**Which of the crystals of four elements has the wanted elastic constant C33**

Of 12 crystals of four elements, I want the one whose elastic constant C33 is 377.7 GPa, within 20.0 GPa. Calculations with PET-OMat-S in UPET 0.3.1 are done for one candidate at a time.

Earlier calculations provide the mean nearest-neighbour distance for all candidates, listed here.

| candidate | structure | mean nearest-neighbour distance (Å) |
|---|---|---|
| AlW6SiC4 | P-6m2 | 2.24 |
| TaWMo2N4 | P3m1 | 2.17 |
| NaFeNiAs2 | I-4m2 | 2.49 |
| Li4NiHg2Sn | R3m | 2.65 |
| Mg3Cd3TeS5 | P3m1 | 2.53 |
| RbAlCuN2 | P-4m2 | 2.19 |
| HfTaNbC3 | I4mm | 2.25 |
| SrAg4SbP | R3m | 2.79 |
| TaCoNiSi2 | I-4m2 | 2.35 |
| ZrHfVN3 | P3m1 | 2.19 |
| Al2Ga3BN6 | P3m1 | 1.80 |
| Be2CdHgS4 | P3m1 | 2.26 |

Among crystals of four elements, the mean nearest-neighbour distance and the elastic constant C33 have mostly moved in opposite directions in earlier results: where the mean nearest-neighbour distance is larger, the elastic constant C33 is usually lower. The search uses this as a guide. I start with Be2CdHgS4, which gives 157.3 GPa. The value falls short, so I move to TaWMo2N4, where the mean nearest-neighbour distance is smaller (2.17 Å). It gives 716.7 GPa. A linear estimate from the last two results gives a mean nearest-neighbour distance of about 2.22 Å. The closest remaining candidate is AlW6SiC4 (2.24 Å). Its result is 363.2 GPa. That matches the target of 377.7 GPa, and the search stops after three runs.